The aim is to find, among 14 crystals that contain tin, a crystal whose band gap is 2.5 eV within 0.1 eV. We calculate one candidate after another, using DD-r2SCANH in the unnamed code. We took the crystal structures as relaxed beforehand with r2SCAN.

The mean atomic mass of each candidate is already known and is listed below.

```
candidate   structure  mean atomic mass (u)
Cd2SnO4          Pbam                    58
Mg2SnO4          Pbam                    33
Ba3ZrSn2O9      P-3m1                    59
Hf3SnO8          Immm                    65
Ba2TiSnO6       Fm-3m                    54
Mg2GeSnO6        C2/m                    34
Sr4TiSnO8        C2/m                    46
ZnSnO3            R3c                    46
Ba3HfSn2O9      P-3m1                    65
Ca2SnO4          Pbam                    38
Sr2SnO4          Cmce                    51
Ba3TiSn2O9      P-3m1                    56
Cu2ZnSnS4         I-4                    55
SnSe2           I-42d                    92
```

Earlier results for crystals that contain tin show that those with a higher mean atomic mass mostly have a smaller band gap, and we use this to guide the choice. Our first choice is Ba3ZrSn2O9. Its band gap is 5.6 eV. The result is above the target, so we pick a crystal with a higher mean atomic mass. SnSe2, at 92 u, gives 2.5 eV. This is the crystal we were looking for, and the search ends here.